Among 8 crystals of four elements, which has a band gap of 3.254 eV, within 0.100 eV? We calculate the band gap for one candidate after another with SG4 in VASP 6.6.1. Before the calculations, each structure was relaxed using HSE06. The table lists the known mean atomic mass of every candidate.

```
candidate    structure  mean atomic mass (u)
Ca8Bi3SbO2        Amm2                 78.67
SnPb4TeSe4         R3m                139.10
Sr2HfTiO6         I4/m                 49.76
Ta3NbGa4O16         C2                 48.78
Ca8Bi3AsO2        Amm2                 75.32
TaNbGa2O8           P2                 45.11
Ca8Bi3PO2         Amm2                 72.18
TaNb3Ga4O16         C2                 41.44
```

Earlier results for crystals of four elements show that those with a higher mean atomic mass mostly have a smaller band gap. This guides the choice of the next candidate.

A first calculation, for SnPb4TeSe4, yields a band gap of 0.168 eV.

The result is below target, so a lower mean atomic mass is called for. Ca8Bi3PO2 has 72.18 u and comes out at 0.901 eV.

This is too low, so a crystal with a lower mean atomic mass is tried next: TaNb3Ga4O16, whose mean atomic mass is 41.44 u. It gives 3.213 eV.

The condition is satisfied, and the search is complete after three runs.